**Search among crystals of space group P3m1 for a prescribed minimum direct gap**

Target: a minimum direct gap of 0.88 eV within 0.09 eV, among 10 crystals of space group P3m1. Each candidate was calculated individually with r2SCANh using VASP 6.6.1. Atomic positions and cell parameters were taken from earlier relaxations with PBEsol. Each candidate is listed below with its mean atomic mass, which was available before the search.

\begin{tabular}{lr}
\hline
candidate & mean atomic mass (u) \\
\hline
Al2InN3 & 35 \\
ZnHgSe2 & 106 \\
GaInP2 & 62 \\
YScAlN3 & 34 \\
BeCd2Se3 & 78 \\
YAl2N3 & 31 \\
ZnCdTe2 & 108 \\
Zn2Hg2SeS3 & 88 \\
YScInN3 & 48 \\
YScGaN3 & 41 \\
\hline
\end{tabular}

For crystals of space group P3m1, earlier results indicate that the minimum direct gap tends to be smaller when the mean atomic mass is higher. This was used to select the next candidate.

1. The search starts with YScGaN3, which gives 2.91 eV.
2. The value lies above the target. ZnHgSe2, whose mean atomic mass is higher at 106 u, was calculated next and gives 0.83 eV.

This crystal is the one sought, and the search ends after two runs.